You wanted to know at which pressure S (P3_221) has a lattice parameter a of 4.07 Å, to within 0.02 Å. I ran PET-OMat-S+D3(BJ) in UPET 0.3.1 at several settings to find out. Runs are possible at 0, 1.5, 3 and 4.5 GPa and at no setting in between.

I started at 0 GPa, which gave 4.26 Å. With the current value too high, and given that pressure usually shortens the lattice parameters, the sensible next step was 1.5 GPa. It produced 4.07 Å. That was close enough, so the search ended after two runs.